# Tuning the lattice parameter a of Ti2AlCu (Pmmm) by pressure

To pin down the pressure at which Ti2AlCu (Pmmm) had a lattice parameter a of 2.842 Å, within 0.005 Å, a series of r2SCAN runs was made in VASP 6.6.1. Only a fixed set of settings was available for the simulations: 0, 4, 8, 12 and 16 GPa.

The first run, at 0 GPa, gave 2.870 Å. With the current value too high, the search drew on a basic fact: pressure usually shortens the lattice parameters. Following it, the next run was made at 8 GPa and gave 2.811 Å. According to a linear estimate from the last two points, the target lay at about 3.8 GPa. The run at 4 GPa, the nearest setting, gave 2.839 Å. With that, the target of 2.842 Å was met, and the search stopped.